Which biaxial strain in the (001) plane gives Si (Ia-3) a maximum zone-centre phonon frequency without LO shift of 451.72 cm⁻¹, within 1.00 cm⁻¹? Calculations with SCC-DFTB in DFTB+ settle this. Only -1.5, 0, +1.5 and +3 % are available as settings for the runs.

We begin with 0 %, which gives 467.83 cm⁻¹. Since the value is too high and one point gives no direction, we add a run at -1.5 %, which yields 478.79 cm⁻¹. A straight line through the last two points meets the target at roughly +2.2 %. At +1.5 %, the nearest setting, we get 459.58 cm⁻¹. A straight line through the last two runs reaches the target at about +2.7 %. The nearest available setting is +3 %, which gives 451.42 cm⁻¹. That is within the tolerance, so no further runs are needed.